Question: which of these 13 crystals that contain aluminium reaches a mean nearest-neighbour distance of 1.7929 Å, within 0.0400 Å? We answer it with r2SCAN+D3(BJ) in VASP, one candidate per run.

The mean atomic mass of each candidate is already known. It is listed below.

```json
[
  {"candidate": "Al2GaBN4 (Amm2)", "mean atomic mass (u)": 24},
  {"candidate": "Al2B2P3N (Fmm2)", "mean atomic mass (u)": 23},
  {"candidate": "GaAlN2 (Cmmm)", "mean atomic mass (u)": 31},
  {"candidate": "AlIn (zinc blende)", "mean atomic mass (u)": 71},
  {"candidate": "AlGa2B3N6 (P3m1)", "mean atomic mass (u)": 24},
  {"candidate": "AlP2N3 (P-3m1)", "mean atomic mass (u)": 22},
  {"candidate": "AlGaBN3 (Cm)", "mean atomic mass (u)": 25},
  {"candidate": "AlB3As4 (Pmm2)", "mean atomic mass (u)": 45},
  {"candidate": "LaAlSe3 (cubic perovskite)", "mean atomic mass (u)": 81},
  {"candidate": "AlB3N4 (P-6m2)", "mean atomic mass (u)": 14},
  {"candidate": "AlB2N3 (Cmc2_1)", "mean atomic mass (u)": 15},
  {"candidate": "AlPTe4 (I222)", "mean atomic mass (u)": 95},
  {"candidate": "AlIn4As3N2 (R3m)", "mean atomic mass (u)": 74}
]
```

This rule holds for crystals that contain aluminium in earlier results: if the mean atomic mass is higher, the mean nearest-neighbour distance is mostly larger too. It guides the search. We start with LaAlSe3. Its mean nearest-neighbour distance comes out as 2.6470 Å. Too high. We move to a lower mean atomic mass and choose AlP2N3, whose mean atomic mass is 22 u. The result is 1.7956 Å. This matches the target of 1.7929 Å. The search ends here.